### Finding the strain along [010] under uniaxial stress that gives CsSrBr3 (Pnma) the mean nearest-neighbour distance we want

Here is how I looked for the strain along [010] under uniaxial stress that brings the mean nearest-neighbour distance of CsSrBr3 (Pnma) to 3.101 Å, within 0.001 Å. All runs used PBEsol in GPAW 26.7.0. Keep in mind that the calculations can only be done at -2.25, -1.5, -0.75 and 0 %.

I started at 0 %, which gave 3.118 Å. With the current value too high, and given that stretching a crystal usually moves its atoms apart, the sensible next step was −1.5 %. It produced 3.105 Å. Going by a straight line through the last two points, about −1.96 % should hit the target. The nearest setting, −2.25 %, gave 3.099 Å. Neither of the adjacent settings −2.25 % and −1.5 % gets within the tolerance, although 3.101 Å lies between what they give. The best of them is −2.25 %, with 3.099 Å. By linear interpolation the target would be reached at about −2.00 %, which is not one of the available settings.